At which strain along the line at right angles to a shortest lattice vector under uniaxial stress does the mean nearest-neighbour distance of GaInSe2 (single layer) come to 2.581 Å, within 0.001 Å? Calculations with PBE in GPAW 26.7.0 answer the question. Runs exist only at the following settings: -1.6, -0.8, 0, +0.8 and +1.6 %.

At 0 %, the first calculation yields 2.592 Å.

The current value is too high, and stretching a crystal usually moves its atoms apart. The search therefore continues with −1.6 %, where it finds 2.579 Å.

The runs at −1.6 % and 0 % enclose the target. A run at −0.8 %, between the two, yields 2.585 Å.

Between −1.6 % and −0.8 % the result passes the target of 2.581 Å, but both values stay outside the tolerance and no further setting is available. The best result is 2.579 Å, at −1.6 %. A straight line through the two results reaches the target at about −1.33 %.